**Setting the mean nearest-neighbour distance of LaCu2 (P6/mmm) by pressure**

At which pressure does the mean nearest-neighbour distance of LaCu2 (P6/mmm) come to 2.630 Å, within 0.002 Å? Calculations with PBEsol in SIESTA 5.4.2 answer this. Calculations can be carried out for 0, 1.5, 3, 4.5 and 6 GPa only, and at no other setting.

At 0 GPa, the first result is 2.675 Å.

The current value is too high. Since pressure usually brings the atoms closer together, the next run uses 1.5 GPa. It gives 2.662 Å.

The last two runs, joined by a straight line, give an estimate of about 5.2 GPa. The next run is at 4.5 GPa, the nearest setting available, and gives 2.639 Å.

From a straight line through the two latest results, the target falls at roughly 5.7 GPa. The closest available setting is 6 GPa. It yields 2.629 Å.

This is within tolerance of the target, and the search ends.